This page tracks a search among 10 films with (001) faces. The goal is a net spin moment per atom of 1.2 μB, give or take 0.1 μB. Candidates are calculated one by one with AM05 in SIESTA 5.4.2. The geometries come from an earlier relaxation with PBEsol.

The density of states near the Fermi level of every candidate is already known from earlier calculations. Here they are.

\begin{tabular}{lrrr}
\hline
candidate & crystal structure & film & DOS within 0.2 eV of the Fermi level (states/eV per atom) \\
\hline
TiAu2(001) & I4/mmm & 4.2 Å & 1.24 \\
TiWMoSi6(001) & – & 10 Å, Ti at the surface & 0.57 \\
Al3Fe4(001) & – & 10 Å, Al at the surface & 0.76 \\
CoRu(001) & – & 8 Å, Ru at the surface & 1.73 \\
GaMo4S8(001) & F-43m & 9.7 Å & 0.46 \\
FeCo3(001) & C2/c & 6.1 Å & 1.02 \\
Sr2VO4(001) & I4/mmm & 18.8 Å & 0.34 \\
FeCo(001) & – & 8 Å, Fe at the surface & 1.41 \\
AlIn2Fe4(001) & – & 10 Å, In at the surface & 0.75 \\
Fe(001) & bcc & 8.4 Å & 1.31 \\
\hline
\end{tabular}

For films with (001) faces, earlier results link density of states near the Fermi level and net spin moment per atom. A higher density of states near the Fermi level usually means a larger net spin moment per atom. The choice follows that link.

Candidate 1 is Fe(001). It gives 2.6 μB. The result is above the target. The next candidate should have a lower density of states near the Fermi level. We take TiWMoSi6(001), whose density of states near the Fermi level is 0.57 states/eV per atom, and get 0.0 μB. From a linear estimate, the target sits at a density of states near the Fermi level of about 0.91 states/eV per atom. FeCo3(001) (1.02 states/eV per atom) is the closest candidate left. We get 1.9 μB. A linear estimate from the last two points suggests a density of states near the Fermi level near 0.85 states/eV per atom. The closest remaining crystal is Al3Fe4(001), at 0.76 states/eV per atom. The result is 1.1 μB. This crystal matches the target within the tolerance. The search is done.